# A volume per atom to order: choosing from crystals that contain nitrogen

My aim was a crystal with a volume per atom of 11.2 Å³, within 0.1 Å³, chosen from 8 crystals that contain nitrogen. I calculated each candidate's volume per atom in turn with PBEsol+D3(BJ) in VASP 6.6.1. The mean atomic mass is already known for all candidates, as listed here:

\begin{tabular}{lr}
\hline
candidate & mean atomic mass (u) \\
\hline
TaN (WC type) & 97.48 \\
AlN (rock salt) & 20.49 \\
AlN (zinc blende) & 20.49 \\
GaN (wurtzite) & 41.87 \\
GaN (zinc blende) & 41.87 \\
ScTaN (P-3m1) & 79.97 \\
Si3N4 (P-43m) & 20.04 \\
AlN (wurtzite) & 20.49 \\
\hline
\end{tabular}

In earlier results for crystals that contain nitrogen, a higher mean atomic mass is mostly paired with a larger volume per atom. I used that pattern to decide which candidate to try. I began with ScTaN and got 13.4 Å³. The result is above the target, so I picked GaN (wurtzite), whose mean atomic mass is lower at 41.87 u. It gives 11.2 Å³. With this, the search is over: this crystal is the one I was after.